Using r2SCAN in the unnamed plane-wave code, I search for the isotropic strain at which the volume per atom of ZnS (zinc blende) equals 21.4 Å³, within 0.1 Å³. I can only run the calculation at the following settings: 0, +0.5, +1, +1.5, +2, +2.5 and +3 %.

At 0 % the calculation gives 19.6 Å³.

My result is too low at this point. Since a stretched lattice has more volume per atom, the next setting should be +1.5 %. It gives 20.5 Å³.

A linear estimate based on the last two runs gives about +3.00 %. Since +3 % is the nearest setting available, I run it and find 21.4 Å³.

At +3 % the value is 21.4 Å³, which meets the target of 21.4 Å³. This took three runs.